The question is at which biaxial strain in the (001) plane the volume per atom of In6AsP5 (C222) reaches 26.14 Å³, within 0.04 Å³. I answer it with PBEsol calculations in Quantum ESPRESSO 7.5. My calculations are restricted to the settings 0, +1, +2 and +3 %, so I cannot evaluate any value in between.

I start at 0 %. The result is 25.79 Å³. The last run left the value too low. Given that stretching a crystal usually gives it more volume, the next setting should be +2 %. With it I get 26.22 Å³. Between 0 % and +2 % the target is crossed, so I choose +1 % next. The result is 26.01 Å³. No available setting meets the tolerance. The target of 26.14 Å³ lies between the results for +1 % and +2 %, which are neighbouring settings, but neither result is close enough. The closer of the two is +2 %, at 26.22 Å³. A straight line between the two results reaches 26.14 Å³ at about +1.6 %.